Calculations with rev-vdW-DF2 in VASP determine at which pressure the volume per atom of SiCO4 (Cmmm) reaches 7.0 Å³ within 0.1 Å³. Computations were restricted to 0, 2, 4 and 8 GPa.

Starting at 0 GPa, the result is 7.6 Å³. Because pressure lowers the volume per atom, a value that is too high calls for 4 GPa. This gives 7.3 Å³. From a straight line through the last two results, the target lies at about 8.0 GPa. We run at 8 GPa, the nearest setting available, and obtain 7.0 Å³. This is within tolerance of the target, and the search ends.